Our aim is a crystal with a formation energy of -0.30 eV/atom, within 0.04 eV/atom, among 11 crystals of space group R-3 that contain selenium. We calculate candidates one after the other with r2SCAN in the unnamed plane-wave code. Earlier calculations provide the volume per atom of each candidate, listed below.

| candidate | volume per atom (Å³) |
|---|---|
| GaInSe3 | 23.643 |
| AlGaSe3 | 21.051 |
| MgHfSe3 | 23.960 |
| Pd3PtSe8 | 20.178 |
| MgSnSe3 | 24.643 |
| MgTiSe3 | 22.241 |
| PdPt3Se8 | 19.783 |
| MgGeSe3 | 22.530 |
| MgSiSe3 | 21.273 |
| TeSeO6 | 10.444 |
| ZnGeSe3 | 23.389 |

The search relies on earlier results for crystals of space group R-3 that contain selenium, in which a larger volume per atom mostly comes with a lower formation energy. The first candidate is PdPt3Se8, and its formation energy comes out at -0.22 eV/atom. The last value lies above the target, so the next candidate needs a larger volume per atom. We choose Pd3PtSe8 (20.178 Å³), which gives -0.27 eV/atom. This crystal meets the criterion, and the search closes.